# Target volume per atom for MoTeSe (P6_3mc): a search over biaxial strain in the (0001) plane

At which biaxial strain in the (0001) plane does the volume per atom of MoTeSe (P6_3mc) reach 22.93 Å³, within 0.03 Å³? I answer this with rev-vdW-DF2 calculations in VASP. I can run calculations only at the following settings: 0, +0.5, +1 and +1.5 %.

I start at 0 % and obtain 22.76 Å³.

The value so far is too low. Since stretching a crystal usually gives it more volume, I moved to +0.5 %, which gives 22.93 Å³. This meets the target within the tolerance, which ends the search after two runs.